Here is a search problem. For W2MoSi6 (C222), at which strain along [100] under uniaxial stress does the density come to 8.472 g/cm³ within 0.020 g/cm³? The runs use PBE in CP2K 2026.2. For this exercise, a calculation can be done at 0, +1.5, +3 and +4.5 %, but not in between or beyond these values.

Run one is at +4.5 % and yields 8.348 g/cm³. The value so far is too low. Since stretching a crystal usually lowers its density, the next setting should be +1.5 %. It gives 8.511 g/cm³. The results at +1.5 % and +4.5 % lie on either side of the target. A run at +3 %, between them, gives 8.430 g/cm³. No setting meets the target. The neighbouring settings +1.5 % and +3 % give results on either side of 8.472 g/cm³, yet both miss the tolerance. Of the two, +1.5 % comes closest with 8.511 g/cm³. Drawing a straight line between them, we would expect the target at about +2.2 %.